## Finding the biaxial strain in the (010) plane that gives Mo2SeS3 (Pmn2_1) a chosen strain normal to the plane

Which biaxial strain in the (010) plane gives Mo2SeS3 (Pmn2_1) a strain normal to the plane of -0.52 % within 0.10 %? Runs with PET-MAD-S 1.6+D3(BJ) in UPET answer this. Runs are possible only at -3, -1.5, +1.5 and +3 %.

The first run, at -3 %, gives 1.37 %. The result is too high, and a crystal that is stretched in a plane usually gets thinner across it. The search therefore continues with +1.5 %, giving -0.53 %. That matches -0.52 % within tolerance, and the search stops here, after two runs.